# Dependence of the mean nearest-neighbour distance of MnCdO2 (R-3m) on biaxial strain in the (0001) plane

Calculations with PBE in VASP were used to find the biaxial strain in the (0001) plane at which MnCdO2 (R-3m) has a mean nearest-neighbour distance of 2.2803 Å, within 0.0010 Å. No setting other than 0, +0.75, +1.5 and +2.25 % is accessible to the calculations.

At 0 %, the first calculation gave 2.2735 Å. So far the result is too low. It is known that stretching a crystal usually moves its atoms apart. The search therefore moves to +1.5 %. There the value is 2.2875 Å. A linear estimate from the last two runs places the target near +0.73 %. We used the nearest available setting, +0.75 %, and obtained 2.2805 Å. This lies within the tolerance of the target value. No further runs are needed.